### Which of the crystals that contain lithium has the wanted band gap

Among 15 crystals that contain lithium, which one reaches a band gap of 1.524 eV, to within 0.100 eV? Candidates are calculated one by one with PBEsol in Quantum ESPRESSO 7.5.

For each candidate, the table below lists the mean nearest-neighbour distance from earlier calculations.

```
candidate          mean nearest-neighbour distance (Å)
LiIn4F5 (R-3m)                                  2.4771
LiO (P-62m)                                     1.7632
Li3Ni (P6_3/mmc)                                2.5522
Li5NbO5 (C2/m)                                  1.9543
Li8SeS3 (Pm-3m)                                 2.4714
LiGaO2 (Pna2_1)                                 1.8791
LiN3 (R-3m)                                     1.4425
Na2Li2SeO (R3m)                                 2.2971
Li2ZnGeO4 (C2/m)                                1.9673
LiInSe (P4/mmm)                                 2.6356
LiZn2Ag (Heusler)                               2.6525
Li3P (Fm-3m)                                    2.5521
Li2GaPTe (P4/mmm)                               2.5454
LiMn (CsCl type)                                2.6220
Li8GeO6 (P6_3cm)                                1.8825
```

For crystals that contain lithium, earlier results suggest that a larger mean nearest-neighbour distance mostly goes with a smaller band gap, and the choice of candidates follows this. I start with LiMn, which gives 0.000 eV. The value falls short, so I move to Na2Li2SeO, where the mean nearest-neighbour distance is smaller (2.2971 Å). It gives 1.620 eV. This is the crystal that was looked for, so the search ends here.